## Biaxial strain in the (11-20) plane as a control on the mean nearest-neighbour distance of SiC (P6_3mc)

We ask at which biaxial strain in the (11-20) plane the mean nearest-neighbour distance of SiC (P6_3mc) reaches 1.8944 Å, within 0.0020 Å, and answer this with Tersoff calculations in LAMMPS. Calculations are available only at the following settings: -1.2, 0, +1.2 and +2.4 %.

The first run, at 0 %, gives 1.8876 Å.

The current value is too low, and the physics offers a clear guide here: stretching a crystal usually moves its atoms apart. Following this, the search turns to +2.4 %, where the value is 1.9036 Å.

A linear estimate from the last two results places the target near +1.0 %. We therefore run at +1.2 %, the closest available setting, and obtain 1.8955 Å.

With the result now inside the tolerance, the search ends. It required three runs in all.